## Crystals of three elements: selection by minimum direct gap

Which of 8 crystals of three elements has a minimum direct gap of 5.422 eV, within 0.100 eV? Candidates are run in turn with RS-DDH in VASP 6.6.1. Prior to these calculations, all structures had been relaxed with r2SCAN. The table below gives the mean atomic mass of every candidate, known in advance.

\begin{tabular}{lrr}
\hline
candidate & structure & mean atomic mass (u) \\
\hline
ScTaO4 & Cmc2\_1 & 48.3 \\
InAlN2 & Pmn2\_1 & 42.5 \\
TaIrSn & half-Heusler & 164.0 \\
LaTaO4 & Cmc2\_1 & 64.0 \\
MgZn5Se6 & Pmm2 & 68.8 \\
MgZn5Te6 & Pmm2 & 93.1 \\
YTaO4 & Cmc2\_1 & 55.6 \\
Ba2ZrO4 & I4/mmm & 61.4 \\
\hline
\end{tabular}

For crystals of three elements, earlier results link a higher mean atomic mass to a mostly smaller minimum direct gap. The next candidate is chosen on that basis.

First candidate: MgZn5Se6. Calculated minimum direct gap: 2.680 eV. The value falls short of the target. Next is ScTaO4, which has a lower mean atomic mass (48.3 u). Result: 5.786 eV. Linear estimate from the last two points: mean atomic mass about 50.7 u. The closest remaining candidate is YTaO4, at 55.6 u, which yields 5.949 eV. YTaO4 deviates from the expected trend: its value moved away from the target. Mean atomic mass alone does not determine the outcome. Continuing. Since the result is above target, LaTaO4 is chosen for its higher mean atomic mass of 64.0 u. It gives 5.460 eV. The value agrees with 5.422 eV within tolerance, which identifies this crystal as the one being searched for.